Which of 12 crystals of space group Cm has a minimum direct gap of 0.215 eV, within 0.050 eV? We calculate the minimum direct gap for one candidate at a time, with rVV10 in the unnamed plane-wave code. Here is the mean nearest-neighbour distance of each candidate, as found in earlier calculations.

\begin{tabular}{lr}
\hline
candidate & mean nearest-neighbour distance (Å) \\
\hline
ZrSeS & 2.63 \\
Sc4Te5Se & 2.82 \\
Zr3HfSe12 & 2.59 \\
SnPbO2 & 2.21 \\
Zr2Hf3SeS9 & 2.58 \\
Sn4NClF4 & 2.20 \\
CdSnO2 & 2.20 \\
Sb6Te4Se4S & 2.95 \\
Mg3GeO4 & 2.04 \\
Ge7SnTe8 & 2.89 \\
GePb3O4 & 2.15 \\
InB2PN2 & 1.65 \\
\hline
\end{tabular}

For crystals of space group Cm, earlier results suggest that the minimum direct gap is mostly smaller when the mean nearest-neighbour distance is larger. We let this guide the search. We start with Ge7SnTe8. Its minimum direct gap comes out as 0.542 eV. To come down, we choose Sb6Te4Se4S, whose mean nearest-neighbour distance is larger, at 2.95 Å. Its result is 0.187 eV. That matches 0.215 eV closely enough, and we have found our crystal.